Finding the pressure that gives HfPbO3 (cubic perovskite) a chosen density

For HfPbO3 (cubic perovskite), we search for the pressure that brings the density to 10.736 g/cm³, accepting any result within 0.030 g/cm³. All runs use PET-OMAD-S in UPET 0.3.1. Runs are available at 0, 3, 6 and 12 GPa and at no other settings.

At 0 GPa, the starting point, the calculation yields 10.380 g/cm³. The value obtained so far is too low. Since pressure raises the density, the next run uses 6 GPa, which gives 10.719 g/cm³. This is within the tolerance, so the search is complete.